## Finding the pressure that gives BaSi (Cmcm) a chosen mean nearest-neighbour distance

We look for the pressure at which BaSi (Cmcm) has a mean nearest-neighbour distance of 2.953 Å, within 0.002 Å, using r2SCAN in GPAW. The set of possible settings is limited to 0, 0.5, 1 and 1.5 GPa.

The search begins with a run at 0 GPa, which gives 2.963 Å. The current result is too high. We know that pressure usually brings the atoms closer together, so we move to 1 GPa, and the value there is 2.942 Å.

From the last two runs, a linear estimate places the target at about 0.48 GPa. At 0.5 GPa, the nearest available setting, we obtain 2.952 Å. This result is close enough to 2.953 Å, so we stop here.